Which strain along [010] under uniaxial stress gives SiGe5SnC5 (Pm) a volume per atom of 13.948 Å³, allowing 0.010 Å³? The answer comes from calculations with PBEsol, run in VASP. Runs can only be done at -1, -0.5, 0, +0.5 and +1 %. Nothing in between is available.

We start at 0 % and obtain 13.893 Å³.

So far the result is too low. It is known that stretching a crystal usually gives it more volume. This points to +0.5 % as the next setting, and it gives 13.941 Å³. That is close enough to the target of 13.948 Å³, so the search stops here after two runs.